The task is to find the pressure at which the lattice parameter a of Ba2N (R-3m) reaches 3.9854 Å, within 0.0050 Å. We answer this with r2SCAN calculations in VASP 6.6.1. You can pick from 0, 0.5, 1 and 2 GPa, and no other settings are possible for the runs.

At 0 GPa, our first calculation gives 4.0107 Å. A value that is too high has to be corrected, and because pressure usually shortens the lattice parameters, the correction means going to 1 GPa. That run gives 3.9609 Å. A linear estimate from the last two runs points to about 0.51 GPa. We take 0.5 GPa, the closest available setting, and get 3.9851 Å. This value is close enough to the target, and we stop after three runs.